Calculations with PET-OMat-S in UPET were used to find the share of Pb replaced by Cd giving CsPbBr3 (cubic perovskite) a density of 4.47 g/cm³, within 0.01 g/cm³. No runs were possible between or beyond the listed settings, which were 0, 25, 50, 75 and 100 %.

The run at 100 % came first and gave 4.53 g/cm³. After the first run at an extreme setting gave a value that was too high, the search was limited to settings on one side. The result for 50 % was 4.50 g/cm³. The step had helped but fell short, and a run further on at 25 % gave 4.47 g/cm³. This met the target of 4.47 g/cm³: at 25 %, the value was 4.47 g/cm³, after three runs.

The following table lists the runs in the order they were made.

```
share replaced (%)	density (g/cm³)
100	4.53
50	4.50
25	4.47
```